# Which biaxial strain in its plane gives PbI2 (single layer) the wanted effective hole mass

This section looks for the biaxial strain in its plane at which the effective hole mass of PbI2 (single layer) is 1.318 mₑ, within 0.008 mₑ. All runs use r2SCAN in VASP. Calculations can be carried out only at the following settings: -1, -0.5, 0, +0.5 and +1 %.

Starting at 0 %, the result is 1.280 mₑ. Since the value is too low and a single run gives no direction, a second run follows at +1 %, giving 1.361 mₑ. Using a straight line through the last two runs, the estimate is about +0.47 %. The nearest setting, +0.5 %, yields 1.317 mₑ. The search is complete, since this value is within the tolerance.